The strain along [1-100] under uniaxial stress at which Si3GeSnC3 (P3m1) reaches a given uniaxial stress

For Si3GeSnC3 (P3m1), which strain along [1-100] under uniaxial stress gives a uniaxial stress of 1.009 GPa, within 0.200 GPa? Each run is a PBEsol calculation in GPAW. The set of possible settings is fixed. It consists of -1, -0.5, +0.5 and +1 %.

Start at −0.5 %. Result: −0.726 GPa. Because more stretching needs more tensile stress and the current value is too low, the next setting to try is +1 %. This yields 1.549 GPa. Draw a straight line through the last two results. It meets the target at roughly +0.64 %. Next run: +0.5 %, giving 1.134 GPa. The target was 1.009 GPa. This result is within the tolerance, so the search ends.